## Finding the biaxial strain in the (0001) plane at which W3MoTe2Se6 (P3m1) has the desired strain normal to the plane

Calculations with PBE+D3(BJ), run in GPAW, are used to find the biaxial strain in the (0001) plane that gives W3MoTe2Se6 (P3m1) a strain normal to the plane of 0.3 % within 0.1 %. The runs are restricted to the settings -1.5, -0.75, +0.75 and +1.5 %. Intermediate values cannot be computed.

The search begins at +1.5 %, with a result of −0.6 %. It is known that a crystal that is stretched in a plane usually gets thinner across it. With the current value too low, this points to −0.75 % as the next setting, which gives 0.3 %. This is within the tolerance, and the search ends here.